**Screening crystals of space group Cm for a given effective hole mass**

Target: an effective hole mass of 0.36 mₑ, within 0.01 mₑ. Candidates: 12 crystals of space group Cm. Each is calculated in turn with r2SCAN in GPAW 26.7.0. Structures were relaxed with PBEsol before these calculations.

Known band gap, taken from earlier calculations, per candidate:

```
candidate	band gap (eV)
In4AsP3	0.80
AlGa2In2BAs6	0.63
Al4As3P	2.09
AlGaIn2B2As6	0.45
Al2PN	0.79
Al2AsP	2.11
TlGeI2Br	0.93
Sc5AlN6	1.09
Al7SbAs2P4	1.01
Ga3In3As2P4	0.80
Ga3In3AsP5	0.88
RbGeI2Br	0.86
```

The choice follows a trend seen in earlier results for crystals of space group Cm. There, a larger band gap mostly means a larger effective hole mass.

Al2AsP is calculated first. It gives 0.40 mₑ. Above the target. A smaller band gap is needed, so Sc5AlN6 comes next, with 1.09 eV. Its result is 0.38 mₑ. The result is above the target. Al7SbAs2P4 has a smaller band gap (1.01 eV) and is tried next. It gives 0.36 mₑ. Al7SbAs2P4 meets the target with 0.36 mₑ. The search took three runs.